Screening crystals that contain platinum by maximum atomic spin moment

Which of 11 crystals that contain platinum has a maximum atomic spin moment of 3.684 μB, within 0.100 μB? To answer this, PBE calculations in GPAW 26.7.0 were run for one candidate at a time.

For reference, the candidates' mean nearest-neighbour distances from earlier calculations were as follows.

| candidate | structure | mean nearest-neighbour distance (Å) |
|---|---|---|
| LaNi4Pt | Cmmm | 2.55 |
| MnInPt | P6_3/mmc | 2.72 |
| FePt | WC type | 2.70 |
| Mn3Pt | Cu3Au type | 2.58 |
| AgPtRu4 | P4/mmm | 2.56 |
| MnPtSb | half-Heusler | 2.70 |
| Co3PtSi4 | P4mm | 2.34 |
| MnPdPtRu | Pmmm | 2.72 |
| CoNiPt2 | Cmmm | 2.65 |
| Co2PdPt | Cmmm | 2.66 |
| Co2PdPt | I4/mmm | 2.66 |

The search drew on earlier results for crystals that contain platinum, in which a larger mean nearest-neighbour distance mostly coincided with a larger maximum atomic spin moment.

1. The first calculation, for Co2PdPt (Cmmm), returned 1.926 μB.
2. The result lay below the target. The next candidate, MnInPt, had a larger mean nearest-neighbour distance (2.72 Å) and gave 3.683 μB.

With this result inside the tolerance, the crystal was identified and no further candidates were examined. The search used two runs.